Surface energy across films with (11-20) faces

Question: which of 12 films with (11-20) faces has a surface energy of 0.69 J/m², within 0.09 J/m²? We calculate the surface energy one candidate at a time, using PBE in Quantum ESPRESSO 7.5.

For each candidate, the mean nearest-neighbour distance is known from earlier calculations. The table lists these values.

```json
[
  {"candidate": "AlInCu2Se4(11-20)", "crystal structure": "P-3m1", "film": "9.9 Å", "mean nearest-neighbour distance (Å)": 2.41},
  {"candidate": "BaCuP(11-20)", "crystal structure": "P6_3/mmc", "film": "6.3 Å", "mean nearest-neighbour distance (Å)": 2.59},
  {"candidate": "MoP(11-20)", "crystal structure": "WC type", "film": "9.7 Å", "mean nearest-neighbour distance (Å)": 2.43},
  {"candidate": "HgCdSe2(11-20)", "crystal structure": "P3m1", "film": "6.6 Å", "mean nearest-neighbour distance (Å)": 2.63},
  {"candidate": "MoC(11-20)", "crystal structure": "WC type", "film": "7.3 Å", "mean nearest-neighbour distance (Å)": 2.11},
  {"candidate": "InP(11-20)", "crystal structure": "wurtzite", "film": "4.2 Å", "mean nearest-neighbour distance (Å)": 2.51},
  {"candidate": "Al2CS(11-20)", "crystal structure": "R-3m", "film": "6.4 Å", "mean nearest-neighbour distance (Å)": 2.09},
  {"candidate": "NaBiSeS(11-20)", "crystal structure": "R3m", "film": "6.2 Å", "mean nearest-neighbour distance (Å)": 2.69},
  {"candidate": "Al3Ir(11-20)", "crystal structure": "P6_3/mmc", "film": "6.4 Å", "mean nearest-neighbour distance (Å)": 2.50},
  {"candidate": "Mg2ZnCdO4(11-20)", "crystal structure": "R3m", "film": "4.7 Å", "mean nearest-neighbour distance (Å)": 1.96},
  {"candidate": "ScZnInO4(11-20)", "crystal structure": "R3m", "film": "8.6 Å", "mean nearest-neighbour distance (Å)": 2.01},
  {"candidate": "CsK3Cl4(11-20)", "crystal structure": "R-3m", "film": "11.6 Å", "mean nearest-neighbour distance (Å)": 3.15}
]
```

We pick candidates using earlier results for films with (11-20) faces. In that group, a larger mean nearest-neighbour distance mostly means a lower surface energy.

We start with CsK3Cl4(11-20). The result is 0.22 J/m².

Too low. We move to a smaller mean nearest-neighbour distance and try NaBiSeS(11-20) (2.69 Å). The result is 0.54 J/m².

Drawing a straight line through the last two results gives a mean nearest-neighbour distance of about 2.47 Å. We pick Al3Ir(11-20), whose mean nearest-neighbour distance of 2.50 Å is closest. It gives 1.28 J/m².

From a linear estimate, the target sits at a mean nearest-neighbour distance of about 2.65 Å. HgCdSe2(11-20) (2.63 Å) is the closest candidate left. We get 0.19 J/m².

A straight line through the last two results puts the target at a mean nearest-neighbour distance of about 2.57 Å. Of the remaining candidates, BaCuP(11-20) comes nearest (2.59 Å). It gives 0.69 J/m².

This crystal meets the target of 0.69 J/m² within the tolerance. We stop here, after five runs.